Goal: a lattice parameter a of 10.07 Å for Sc3AlN4 (C2/m), within 0.02 Å, by tuning the share of Sc replaced by Ga. Calculations: PBE in VASP. My runs have to be done at one of 0, 33.3, 66.7 and 100 %.

First setting tried: 0 %. Result: 10.34 Å. My starting point was already at the end of the range, and the result there was too high. That leaves only one direction to go, so the next run was 33.3 %, which gave 10.22 Å. Drawing a straight line through the last two points puts the target near 75 %. At 66.7 %, the nearest available, the result is 10.07 Å. That matches 10.07 Å within tolerance. Done.